# Finding the biaxial strain in the (0001) plane at which InAlSb2 (R3m) reaches the wanted band gap

At which biaxial strain in the (0001) plane does the band gap of InAlSb2 (R3m) come to 0.399 eV, within 0.007 eV? We answer this with PBE calculations in FLEUR. The structures used here had been relaxed with PBEsol. Calculations can be run at -0.75, 0, +0.75 and +1.5 % and at no other settings.

The first run, at −0.75 %, gives 0.473 eV. Since the first run, at an extreme setting, came out too high, settings on only one side are left. Next: 0 %, giving 0.449 eV. A linear estimate from the last two runs puts the target near +1.56 %. We run at +1.5 %, the closest available setting, and get 0.380 eV. The last two runs, joined by a straight line, point to about +1.09 %. The nearest setting available is +0.75 %, which gives 0.416 eV. No setting meets the target. +0.75 % and +1.5 % are neighbours and bracket 0.399 eV, yet both miss the tolerance. Closest: +0.75 %, at 0.416 eV. Linear interpolation places the target near +1.10 %.